Using MACE-MPA-0 in MACE, we calculate the longitudinal speed of sound of 12 crystals that contain silicon one at a time until one reaches 7.169 km/s, within 0.100 km/s.

The next table collects the volume per atom for each candidate, as found in earlier calculations.

\begin{tabular}{lrr}
\hline
candidate & structure & volume per atom (Å³) \\
\hline
HfNbSi & Pnma & 17.6 \\
Hf2SiGeO8 & C2/m & 10.7 \\
SiGe & wurtzite & 21.9 \\
Cu4SiP10 & R3m & 16.8 \\
LuScSi2O7 & C2 & 12.3 \\
PtIr3Si2Ge2 & Pm & 15.4 \\
SnSiO4 & Pc & 16.3 \\
Ru2SiGe & Pmn2\_1 & 14.4 \\
Si5SnN8 & Pm & 11.5 \\
TaW3Si8 & Cmmm & 13.7 \\
NbW2Si5Ge & Cm & 14.1 \\
Si7Ge8Sn & Cm & 22.5 \\
\hline
\end{tabular}

For crystals that contain silicon, earlier results link a larger volume per atom to a lower longitudinal speed of sound in most cases. We let this steer the search. We start with SiGe, whose longitudinal speed of sound comes out at 6.032 km/s. Since the value lies below the target, we move to a smaller volume per atom and take HfNbSi, at 17.6 Å³. It yields 5.570 km/s. Contrary to the rule of thumb, HfNbSi takes us further from the target. Clearly, the volume per atom is not all that counts. We need a higher value, so we choose LuScSi2O7, with a smaller volume per atom of 12.3 Å³. Its result is 7.176 km/s. The result lies within the tolerance of the target, which makes this the crystal we seek.